Calculations with PBE in GPAW were used to determine at which biaxial strain in the (0001) plane the strain normal to the plane of Al2SbAs (R3m) came to -0.79 %, within 0.08 %. Runs were possible at -1.5, -0.75, +0.75 and +1.5 % and at no intermediate or further settings.

The search began at +0.75 %, which gave -0.39 %.

The value so far was too high. Since a crystal that is stretched in a plane usually gets thinner across it, the next run used +1.5 %, which gave -0.75 %.

This met the target within the tolerance, which concluded the search.